Picking out a crystal of wanted electron affinity from films that contain oxygen

The goal is an electron affinity of 4.8 eV, within 0.1 eV, among 11 films that contain oxygen. Each candidate is calculated in turn, using r2SCAN in VASP.

For each candidate, the band gap from earlier calculations is as follows.

```
candidate        crystal structure    film  band gap (eV)
Cu2O(111)                    Pn-3m  12.1 Å          0.658
TiSiO4(010)                   Cmmm   6.3 Å          1.847
LiSbO3(11-20)                  R-3   7.8 Å          2.659
Ag2O3(110)                    Fdd2  16.2 Å          0.220
Ba2YTaO6(110)                Fm-3m   8.9 Å          2.672
Al2Ga2GeO8(001)               C2/m  15.2 Å          2.117
HfGeO4(100)                   Cmmm  12.9 Å          1.746
ScInO3(11-20)                  R3m   5.1 Å          2.387
Li2GeO3(100)                Cmc2_1  14.5 Å          4.484
WSnO4(110)                  I4_1md   4.8 Å          3.743
Nb2O5(010)                    Pmmn   6.4 Å          2.338
```

The choice is guided by earlier results for films that contain oxygen: where the band gap is larger, the electron affinity is mostly smaller.

1. Starting from Ag2O3(110), the calculated electron affinity is 6.2 eV.
2. The value lies above the target. Next is TiSiO4(010), whose band gap of 1.847 eV is larger, and it gives 6.2 eV.
3. Above target, so we choose a larger band gap. Ba2YTaO6(110) (2.672 eV) gives 2.8 eV.
4. The linear estimate from the last two results is a band gap of about 2.187 eV. Al2Ga2GeO8(001), with 2.117 eV, is nearest among those left and gives 4.9 eV.

That matches the target of 4.8 eV, and the search among crystals stops here.